## Screening crystals of space group P4/mmm that contain selenium for a specified effective electron mass

To find which of 8 crystals of space group P4/mmm that contain selenium reaches an effective electron mass of 0.288 mₑ within 0.009 mₑ, the effective electron mass is calculated for one candidate after another with r2SCAN in VASP. From earlier calculations, the band gap values are as follows.

| candidate | band gap (eV) |
|---|---|
| La2ScAlSe6 | 0.80 |
| NaAgSe | 0.42 |
| CaMgSe2 | 1.92 |
| Sr2SeS | 2.76 |
| Mg3ZnSe4 | 0.80 |
| Mg2SeS | 2.82 |
| Ba3GeSe4 | 1.42 |
| Pb4TeSe2S | 0.39 |

Among crystals of space group P4/mmm that contain selenium, a larger band gap mostly goes with a larger effective electron mass, according to earlier results. The search uses this.

For Ba3GeSe4, the first candidate, the effective electron mass comes out as 0.242 mₑ. Too low. The next choice is CaMgSe2, whose band gap is larger at 1.92 eV. It yields 0.294 mₑ. This is the crystal that was looked for, after two runs.